The question was which of 10 crystals of three elements had a minimum direct gap of 3.22 eV, within 0.20 eV. The minimum direct gap was calculated with r2SCAN+rVV10 in VASP 6.6.1, one candidate at a time. The crystal structures had been relaxed beforehand with PBEsol.

The mean atomic mass of each candidate was already known and is listed in the following table.

| candidate | structure | mean atomic mass (u) |
|---|---|---|
| Tl2BrF | P4/mmm | 126.9 |
| SiTeO4 | Cmmm | 36.6 |
| TaAlO4 | I4_1md | 45.3 |
| Al2GaN3 | P6_3mc | 27.6 |
| CaSO4 | Cmcm | 22.7 |
| PbH2O2 | Cm | 48.2 |
| ZnIn2Te4 | I-4 | 115.1 |
| HfSiO4 | I4_1/amd | 45.1 |
| SeICl | R-3 | 80.4 |
| ScAl3O6 | P-3m1 | 22.2 |

For crystals of three elements, earlier work had found that the minimum direct gap tended to be smaller when the mean atomic mass was higher. This served as a guide in choosing candidates.

1. The first candidate was CaSO4, whose minimum direct gap came out at 7.30 eV.
2. This was too high, so a crystal with a higher mean atomic mass was taken next: SeICl, whose mean atomic mass was 80.4 u. It gave 1.39 eV.
3. The value lay below the target. The next candidate therefore had a lower mean atomic mass: TaAlO4, with 45.3 u, which gave 3.16 eV.

The crystal examined last was accordingly the one being looked for.